Locating the biaxial strain in the (010) plane at which Y6TaNbO14 (C2/m) reached the desired strain normal to the plane

We sought the biaxial strain in the (010) plane at which Y6TaNbO14 (C2/m) had a strain normal to the plane of 1.437 %, within 0.100 %, and answered the question with SevenNet-l3i5+D3(BJ) in SevenNet. Calculations could be performed at -1.5, -0.75, +0.75 and +1.5 %, and at these settings alone.

The first run, at +0.75 %, gave -0.638 %. The value obtained so far was too low. Since a crystal that is stretched in a plane usually gets thinner across it, the next run used -1.5 %, which gave 1.393 %. This result met the target of 1.437 % within the tolerance, which ended the search after two runs.